### Determination of the biaxial strain in the (0001) plane at which ZnCoAsBr (R3m) attains a target Fermi velocity

For ZnCoAsBr (R3m), the biaxial strain in the (0001) plane giving a Fermi velocity of 3.48 ×10⁵ m/s, with a tolerance of 0.02 ×10⁵ m/s, was searched for. The calculations were carried out at the PBEsol level using VASP. Calculations can be performed only at the following settings: -2.4, -1.2, 0, +1.2 and +2.4 %.

The first run, at 0 %, gave 3.58 ×10⁵ m/s. With the value above the target and only one run available, a second point was required. At +2.4 %, 3.86 ×10⁵ m/s was obtained. According to a straight line through the last two runs, the target lies at about -0.9 %. The closest setting available, -1.2 %, gave 3.47 ×10⁵ m/s. The target of 3.48 ×10⁵ m/s is thus met within the tolerance, and the search is ended after three runs.